# A target ionisation energy among single layers

Which of 10 single layers has an ionisation energy of 6.528 eV, within 0.070 eV? We compute the ionisation energy one candidate at a time with r2SCAN in the unnamed code. The geometries come from an earlier PBEsol relaxation.

Below are the band gaps of the candidates, as found in earlier calculations.

```
candidate   band gap (eV)
CoNiO4              0.212
Mn2NiPtCl8          1.000
MnFeBr4             0.000
NiPO3               2.287
MnNiCl4             1.574
MnPO3               2.434
CrBr3               2.314
CrIBr2              1.949
CrI3                1.609
CrCoS2Br2           0.152
```

Earlier results show that, for single layers, the ionisation energy is mostly higher when the band gap is larger. This guides which candidate comes next.

1. The search begins with NiPO3, at 7.712 eV.
2. Above the target, hence Mn2NiPtCl8 next, whose band gap of 1.000 eV is smaller. Result: 6.323 eV.
3. Too low. Next is MnNiCl4, with the larger band gap of 1.574 eV, giving 6.540 eV.

That matches 6.528 eV within tolerance, and this crystal is the one looked for, found after three runs.